## Target volume per atom for LuYO3 (P3m1): search over biaxial strain in the (0001) plane

For LuYO3 (P3m1), the biaxial strain in the (0001) plane giving a volume per atom of 13.01 Å³ within 0.04 Å³ is located by calculations with PBE in CP2K. Runs can be performed at -3, -1.5, 0, +1.5 and +3 %, and at no other setting.

Starting at 0 %, the calculation returns 13.39 Å³. It is known that stretching a crystal usually gives it more volume. As the value was too high, the search moved to -1.5 %, and the result was 13.21 Å³. From a straight line through the two latest runs, the target lies at about -3.2 %. The nearest setting available is -3 %. It gives 13.02 Å³. The result agrees with the target of 13.01 Å³ within the tolerance, so no further runs were made.

The runs described above are given in the table below in chronological order.

```
strain (%),volume per atom (Å³)
0,13.39
-1.5,13.21
-3,13.02
```